Tuning Be (hcp) to a set lattice parameter a through the pressure

This entry searches for the pressure at which Be (hcp) has a lattice parameter a of 2.1826 Å, within 0.0040 Å. All runs use PBEsol in GPAW. Runs are available only at 0, 4, 8, 12 and 16 GPa.

The search starts at 0 GPa. The result is 2.2681 Å. The value is too high, and pressure usually shortens the lattice parameters. So 8 GPa comes next. It gives 2.2222 Å. By a straight line through the last two results, the target lies near 14.9 GPa. So the next run is at 16 GPa. It gives 2.1845 Å. This is within the tolerance. The search ends.

The runs above are collected in the following table, oldest first.

| pressure (GPa) | a (Å) |
|---|---|
| 0 | 2.2681 |
| 8 | 2.2222 |
| 16 | 2.1845 |